Target: a change in volume per atom of -1.36 % for CdTiO3 (R-3), within 0.20 %. Variable: pressure. Method: PET-OMAD-S in UPET 0.3.1. Only the following settings are available: 2, 4, 6 and 8 GPa.

At 6 GPa, the first run gives -3.49 %.

The result is below the target. To find the direction, a second run is made at 2 GPa. Result: -1.23 %.

That meets the tolerance, and the search stops after two runs.